To find the biaxial strain in its plane that gives WSeS (single layer) a band gap of 1.981 eV within 0.020 eV, I ran a series of r2SCAN calculations with GPAW. Only a fixed set of settings could be run, namely -1.6, -0.8, 0, +0.8 and +1.6 %.

A first run at -0.8 % resulted in 1.908 eV. The value was too low. Since one run alone does not indicate the direction, a second run followed at 0 %, giving 1.787 eV. From a straight line through the previous two runs, I estimated about -1.28 %. The nearest setting available was -1.6 %, where the value came out as 1.969 eV. The result meets the target of 1.981 eV within the tolerance, which ended the search after three runs.